For BaSn2PbO6 (Pmm2), the question is which biaxial strain in the (010) plane yields a minimum direct gap of 2.45 eV, within 0.03 eV. The answer is sought through TPSS calculations performed with VASP 6.6.1. Prior to these calculations, all structures were relaxed using r2SCAN. Results can be obtained at -4.5, -3, -1.5 and 0 %. Intermediate or additional settings are not available.

The search begins at 0 %, which gives 2.00 eV. An extreme setting was used for the first run, and the resulting value fell short of the target. The remaining settings all lie on one side of it. Of these, −3 % came next and gave 2.46 eV. This lies within the tolerance, and the search ends here.